### Searching crystals of space group P4/mmm for a target maximum zone-centre phonon frequency without LO shift

We sought, among 10 crystals of space group P4/mmm, one with a maximum zone-centre phonon frequency without LO shift of 502 cm⁻¹, within 20 cm⁻¹. The maximum zone-centre phonon frequency without LO shift was calculated for one candidate at a time, using PET-MAD-S 1.6 in UPET. For each candidate, the table below lists the volume per atom from earlier calculations.

```json
[
  {"candidate": "ZrTaC2", "volume per atom (Å³)": 12.02},
  {"candidate": "HfTaC2", "volume per atom (Å³)": 11.70},
  {"candidate": "CaPbF4", "volume per atom (Å³)": 15.42},
  {"candidate": "RbCu4Te3", "volume per atom (Å³)": 23.86},
  {"candidate": "TiTaC2", "volume per atom (Å³)": 10.68},
  {"candidate": "Cs3Tl2Cl5", "volume per atom (Å³)": 32.44},
  {"candidate": "AlTlAs2", "volume per atom (Å³)": 22.47},
  {"candidate": "Al2AsN", "volume per atom (Å³)": 13.59},
  {"candidate": "LiCu4Bi2P", "volume per atom (Å³)": 21.07},
  {"candidate": "VMoC2", "volume per atom (Å³)": 9.74}
]
```

Earlier results for crystals of space group P4/mmm show that those with a larger volume per atom mostly have a lower maximum zone-centre phonon frequency without LO shift, and this trend guided the choice of candidates.

We began with HfTaC2, whose maximum zone-centre phonon frequency without LO shift comes out as 609 cm⁻¹.

Next, CaPbF4 was chosen for its larger volume per atom of 15.42 Å³, since the previous value was too high. It yields 359 cm⁻¹.

Assuming a linear relation between the last two points, the target corresponds to a volume per atom of roughly 13.29 Å³. Among the candidates left, Al2AsN is closest at 13.59 Å³, and it yields 512 cm⁻¹.

No other candidates were needed, because this crystal meets the target of 502 cm⁻¹ within the tolerance.